Using tblite 0.8.0 with GFN1-xTB, we change the biaxial strain in the (0001) plane for Al2AsP (R3m) until its density lies within 0.01 g/cm³ of 3.23 g/cm³. Only -3, -1.5, 0, +1.5 and +3 % are available as settings for the runs.

The run at 0 % comes first and returns 3.09 g/cm³.

So far the result is too low, and stretching a crystal usually lowers its density. The search therefore moves to -3 % and obtains 3.23 g/cm³.

That meets the target 3.23 g/cm³ within the tolerance. Search complete after two runs.